This part records a search among 14 crystals of space group F-43m for a mean nearest-neighbour distance of 2.2117 Å, within 0.0400 Å. Each candidate was calculated on its own with PBEsol in VASP. Each candidate is listed below with its mean atomic mass, known in advance.

| candidate | mean atomic mass (u) |
|---|---|
| KLaHfSnO6 | 57 |
| CsRbInAgI6 | 120 |
| GaAlN2 | 31 |
| LiTlGeF6 | 44 |
| AlCuAgPd | 76 |
| SrMgHfTiO6 | 43 |
| Mn4ZnCuO8 | 34 |
| CsRbTl2Cl6 | 84 |
| NbMnAlCo | 58 |
| BaSrHfSnO6 | 62 |
| TiAlFeCo | 47 |
| LiGaCuAu | 84 |
| BaCoWSnO6 | 59 |
| ZrTiIr4 | 151 |

I chose candidates using a trend from earlier results for crystals of space group F-43m. Within this group, a higher mean atomic mass is mostly accompanied by a larger mean nearest-neighbour distance. I started with LiTlGeF6, whose mean nearest-neighbour distance came out as 1.9772 Å. That is too low, so I moved to a crystal with a higher mean atomic mass: BaSrHfSnO6, at 62 u. It gave 2.2246 Å. This crystal is the one I was looking for, so the search ends here.